**Finding a wanted mean nearest-neighbour distance among crystals that contain ruthenium**

Here we go through 13 crystals that contain ruthenium, calculating the mean nearest-neighbour distance of one at a time with MACE-MPA-0 in MACE 0.3.16, until one reaches 2.7327 Å within 0.0300 Å. Below, each candidate is shown with its mean atomic mass, which is known beforehand.

\begin{tabular}{lr}
\hline
candidate & mean atomic mass (u) \\
\hline
TiAlCoRu (F-43m) & 58.71 \\
CoPdRu2Si8 (R3m) & 49.35 \\
Nb2Ru9Mo (P4/mmm) & 99.28 \\
NbIr2RuO8 (Imm2) & 58.87 \\
RuMo2 (CdI2 type) & 97.66 \\
RuWO5 (Amm2) & 52.13 \\
RbRu2Ge2 (Fddd) & 86.57 \\
CuRu (P4/mmm) & 82.31 \\
CoRu3 (Imm2) & 90.54 \\
RuSi (P6\_3/mmc) & 64.58 \\
NbCo2Ru (P4/mmm) & 77.96 \\
Cr2FeRuN (P4/mmm) & 54.98 \\
Ti2Ta2AlRu5 (Amm2) & 99.00 \\
\hline
\end{tabular}

The choice is guided by a trend seen in earlier results for crystals that contain ruthenium: a higher mean atomic mass mostly means a larger mean nearest-neighbour distance. Our first choice is NbCo2Ru, with a result of 2.6429 Å. Too low, so we pick a higher mean atomic mass. For CuRu, with 82.31 u, we get 2.5862 Å. The rule of thumb fails for CuRu, whose result lies further from the target. So the mean atomic mass is only part of the story, and we go on. We need a higher value, so we choose CoRu3 with its higher mean atomic mass of 90.54 u. It gives 2.6000 Å. We need a higher value, so we choose Nb2Ru9Mo with its higher mean atomic mass of 99.28 u. It gives 2.7351 Å. This crystal meets the target of 2.7327 Å, so the search stops after four runs.